Among 9 tungsten-doped crystals, one with a gap between filled and empty levels within 0.03 eV of 0.83 eV is sought. Calculations are performed with rev-vdW-DF2 in VASP 6.6.1 for a single candidate at a time.

Values of the change in volume per atom from earlier calculations are listed below for all candidates.

```
candidate  crystal structure                                                             defect  change in volume (%)
ZrSe2              CdI2 type                                          W-doped, cell of 27 atoms                  -3.1
Mo4Se7S                 P3m1                                          W-doped, cell of 36 atoms                   0.1
MoTeSe                 P-6m2                                          W-doped, cell of 24 atoms                   0.1
MoSe2               P6_3/mmc                                          W-doped, cell of 24 atoms                   0.1
MoTe2               P6_3/mmc  W-doped, +1% biaxial strain in the (0001) plane, cell of 24 atoms                   0.0
ReNCl4                    I4                                          W-doped, cell of 24 atoms                  -0.1
SnSe2              CdI2 type                                          W-doped, cell of 27 atoms                  -1.7
Mo2SeS3                 Imm2                                          W-doped, cell of 24 atoms                   0.2
MoO3                  P2_1/m                                          W-doped, cell of 32 atoms                  -0.1
```

The choice of candidates is guided by earlier results for tungsten-doped crystals, in which a larger change in volume per atom mostly accompanies a larger gap between filled and empty levels.

1. The first candidate is W-doped Mo4Se7S, with a calculated gap between filled and empty levels of 0.65 eV.
2. The value is below the target. A larger change in volume per atom is therefore sought, and W-doped Mo2SeS3 (0.2 %) is calculated next, giving 0.83 eV.

The calculation for W-doped Mo2SeS3 gives 0.83 eV, which meets the target. The search thus ends after two runs.